Search among crystals of three elements for a prescribed band gap

The search concerns which of 15 crystals of three elements has a band gap of 3.455 eV to within 0.100 eV. Candidates are evaluated one by one using PBEsol+D3 in SIESTA. All calculations were carried out on structures previously relaxed with PBE.

For every candidate, the mean atomic mass is already available and is listed below.

| candidate | mean atomic mass (u) |
|---|---|
| Ca6GaN5 (P6_3/mcm) | 31.69 |
| RbAuBr3 (C2/m) | 104.43 |
| GaAlSb2 (R3m) | 85.06 |
| LaAlO3 (Imma) | 42.78 |
| MgGa2O4 (R3m) | 32.54 |
| Al5BN6 (P1) | 19.15 |
| AlGa4Sb5 (R3m) | 91.47 |
| MgZnO2 (P3m1) | 30.42 |
| LaAlO3 (cubic perovskite) | 42.78 |
| MgZnO2 (R3m) | 30.42 |
| Zn3CdO4 (P3m1) | 46.57 |
| Ga2SbAs (Pmn2_1) | 84.03 |
| Zn4Te3Se (R3m) | 90.41 |
| Ga2InP3 (Cmc2_1) | 57.86 |
| LaAlO3 (R-3c) | 42.78 |

Among crystals of three elements, a smaller band gap has mostly been found together with a higher mean atomic mass in earlier work. The selection is guided accordingly.

Calculation of the first candidate, Ga2SbAs, gives 0.000 eV. As the result is too low, Al5BN6 is calculated next, its mean atomic mass of 19.15 u being lower. It yields 3.504 eV. This crystal is therefore the one sought, and the search was ended after two runs.